Finding the strain along [001] under uniaxial stress that gives CaTe (rock salt) a target uniaxial stress

Which strain along [001] under uniaxial stress brings the uniaxial stress of CaTe (rock salt) to -0.874 GPa, within 0.200 GPa? The answer is sought with r2SCAN in VASP. Calculations are available only at the following settings: -2, -1, +1 and +2 %.

The search begins at +2 %, with a result of 1.527 GPa. The value so far is too high. Since more stretching needs more tensile stress, the next run moves to +1 %, which gives 0.812 GPa. Drawing a straight line through the last two results puts the target near -1.4 %. At the nearest setting, -1 %, the result is -0.921 GPa. This lies within the tolerance of the target, so the search ends after three runs.